# Searching films that contain chlorine for a target minimum direct gap

To find a crystal with a minimum direct gap of 4.0 eV within 0.1 eV among 8 films that contain chlorine, candidates are calculated one after another with PBEsol in Quantum ESPRESSO 7.5. Earlier calculations provide the mean nearest-neighbour distance of all candidates, as summarized below.

| candidate | crystal structure | film | mean nearest-neighbour distance (Å) |
|---|---|---|---|
| Ca2SbCl(11-20) | P3m1 | 9.2 Å | 2.810 |
| ZrBN2Cl(100) | I-4m2 | 5.9 Å | 1.741 |
| LaCl3(0001) | P6_3/m | 10.8 Å | 2.817 |
| Cu5Cl3F2(110) | – | 9 Å, F at the surface | 2.098 |
| CsSrCl3(110) | Cmcm | 8.3 Å | 2.879 |
| AgCl(10-10) | wurtzite | 10.9 Å | 2.491 |
| Cs2SnCl6(111) | Fm-3m | 17.9 Å | 2.708 |
| CsCl(110) | rock salt | 7.3 Å | 3.377 |

The choice is guided by earlier results for films that contain chlorine: in these, a larger mean nearest-neighbour distance mostly comes with a larger minimum direct gap.

1. First, Ca2SbCl(11-20) is calculated, giving a minimum direct gap of 1.3 eV.
2. The next candidate, CsCl(110), has a larger mean nearest-neighbour distance of 3.377 Å, chosen because the last result was too low. Its result is 4.0 eV.

The search therefore ends here, with this crystal as the one sought.